# Co3InN (Pm-3m): the strain along [111] under uniaxial stress that gives a chosen mean nearest-neighbour distance

At which strain along [111] under uniaxial stress does the mean nearest-neighbour distance of Co3InN (Pm-3m) come to 2.1022 Å? The tolerance is 0.0003 Å. Runs are done with RPBE in VASP. Calculations can be done for -2, -1, 0, +1 and +2 % and for no other settings.

First setting 0 %. The value comes out as 2.1016 Å. Stretching a crystal usually moves its atoms apart. The value so far is too low. So +1 % is tried next. It gives 2.1023 Å. This is within the tolerance. The search ends here. Exactly 2.1022 Å corresponds to about +0.86 %, interpolated between runs.